## Screening crystals that contain tellurium by band gap

Calculations with DD-r2SCANH in VASP 6.6.1 are used to find which of 10 crystals that contain tellurium reaches a band gap of 1.823 eV, within 0.100 eV. We go through the candidates one by one. The crystal structures were relaxed beforehand with HSE06, a different method from the one used for these values. We start from what is known. The following table lists the mean atomic mass of each candidate.

```
candidate    structure  mean atomic mass (u)
Al2CuAsTe2       I-4m2                    75
TeO2          P4_12_12                    53
ZnTe            P6_422                    96
Cd4TeSeS2          I-4                    90
Zn6Te5S           P31m                    89
Al2Ag2TeSe3         C2                    79
Zn6TeS5           P31m                    57
AgTeCN             R3m                    65
AlAuTe2          I-42d                   120
Ag3Te2C3SN3         Cm                    57
```

Earlier results for crystals that contain tellurium show that those with a higher mean atomic mass mostly have a smaller band gap. We use this to guide the choice.

First in line is ZnTe. The calculated band gap is 1.377 eV.

We are below the target, so the next crystal should have a lower mean atomic mass. Zn6Te5S fits, with 89 u, and gives 2.210 eV.

Drawing a straight line through the last two results, we expect the target near a mean atomic mass of 92 u. The closest remaining candidate is Cd4TeSeS2 at 90 u, and it gives 1.839 eV.

This is within the tolerance of the target, so this crystal is the one we were looking for.